The isotopically pure lattice thermal conductivity at 300 K of BN (zinc blende) should come to 2145 W/(m K), within 20 W/(m K). I search over the biaxial strain in the (110) plane, with PBEsol in VASP 6.6.1. Only -3, -2, -1 and 0 % can be computed, so I stay with those.

First run, at 0 %: 1902 W/(m K). I started at one end of the available settings and the value was too low. Every remaining setting lies on one side. With -2 % the value is 2106 W/(m K).

Right direction, but not far enough. I go on to -3 %. It gives 2204 W/(m K). The search ends without a match. -3 % and -2 % are neighbouring settings whose results bracket 2145 W/(m K), yet both miss the tolerance. I keep -2 % as the closest, at 2106 W/(m K). Interpolating linearly, 2145 W/(m K) would be reached at about -2.4 %.